At what pressure does the Fermi velocity of CuSbS2 (R3m) reach 4.856 ×10⁵ m/s, to within 0.030 ×10⁵ m/s? This is answered with a series of r2SCAN calculations in VASP 6.6.1. No intermediate settings are available, as runs are limited to 0, 2, 4 and 8 GPa.

At 8 GPa, the initial run yields 5.175 ×10⁵ m/s. The first run used a setting at the end of the available range, and its result was too high. Only settings on one side therefore remain, and the next to try is 4 GPa, which gives 4.981 ×10⁵ m/s. The last two runs, joined by a straight line, point to about 1.4 GPa. Running at the nearest available setting, 2 GPa, gives 4.854 ×10⁵ m/s. That is within the tolerance of the target value, and no further runs are needed.